Selecting from crystals that contain sulfur by density

The candidates are 10 crystals that contain sulfur. The goal is a density of 5.0 g/cm³, within 0.1 g/cm³. Each candidate is calculated separately with PET-MAD-S 1.6+D3(BJ) in UPET.

The mean atomic mass of every candidate is already known and is listed below.

| candidate | structure | mean atomic mass (u) |
|---|---|---|
| MoS2 | P6_3/mmc | 53.36 |
| WSeS | P3m1 | 98.29 |
| Cd5Se2S3 | Cm | 81.62 |
| Cu2SiS3 | Cmc2_1 | 41.89 |
| Zn2Cd4TeS5 | C2 | 72.36 |
| NaBiS2 | P4/mmm | 74.02 |
| Zn4CdSe4S | Imm2 | 72.19 |
| ZnHgS2 | Cm | 82.52 |
| In2SeS | P2_1/m | 85.17 |
| MgZnSeS | P3m1 | 50.18 |

Among crystals that contain sulfur, a higher mean atomic mass mostly goes with a higher density. The search uses this to choose the next candidate.

1. The first candidate is WSeS. Its density comes out as 8.5 g/cm³.
2. The target is lower than this result. The next choice is MgZnSeS, whose mean atomic mass is lower, at 50.18 u. It gives 3.7 g/cm³.
3. This result is too low. The next candidate therefore has a higher mean atomic mass. It is Zn4CdSe4S, with a mean atomic mass of 72.19 u. Its result is 5.3 g/cm³.
4. The value is too high. MoS2 is calculated next, because its mean atomic mass of 53.36 u is lower. The result is 5.0 g/cm³.

This crystal is the one that was looked for. The search ends here.